We want a crystal among 14 crystals of space group Amm2 whose effective hole mass is 0.54 mₑ to within 0.07 mₑ. Each candidate is calculated separately with PBEsol in VASP 6.6.1. Each candidate's band gap is already available from earlier calculations, as shown here.

```
candidate     band gap (eV)
BaSrZn2S2O2             2.2
NaLaZr2O6               3.4
LuHfAlO5                3.4
AlGa3As3P               0.9
Cs2SnPbBr5Cl            0.8
Li4CrMoO8               2.7
Mg2CdHgSeS3             1.1
Li5PS4Cl2               2.6
MgZnCd2S2O2             1.1
Zn3HgTe4                0.5
Mg4GaInAg2S8            1.8
Hf2SnPbO6               1.7
ZrHf2Pb3O9              2.6
Al4As3P                 1.2
```

Among crystals of space group Amm2, a larger band gap has mostly gone with a larger effective hole mass in earlier results, and the search uses this. LuHfAlO5 is calculated first and gives 1.75 mₑ. The result lies above the target. A crystal with a smaller band gap comes next, Mg4GaInAg2S8 (1.8 eV), and gives 0.71 mₑ. The last two results, joined by a straight line, point to a band gap of roughly 1.5 eV. Among those left, Hf2SnPbO6 is closest at 1.7 eV, and its result is 0.50 mₑ. This meets the target: Hf2SnPbO6 gives 0.50 mₑ, found after three runs.